Goal: a minimum optical phonon frequency of 331 cm⁻¹ for YHF (half-Heusler), within 3 cm⁻¹, by adjusting the pressure. All runs use PBE in GPAW. Runs are possible at 0, 4, 8 and 12 GPa, and at no settings outside this list.

At 4 GPa, the first calculation yields 309 cm⁻¹. Too low so far. I need a second point to see the direction, and the run at 0 GPa gives 283 cm⁻¹.

A linear estimate from the last two runs puts the target near 7.4 GPa, so I run at 8 GPa, the closest setting available. It gives 332 cm⁻¹. That is within the tolerance, so the search stops here.

For reference, here are all the runs from this workflow in the order in which they were carried out.

```
pressure (GPa)  min. optical phonon at Γ (cm⁻¹)
4                                           309
0                                           283
8                                           332
```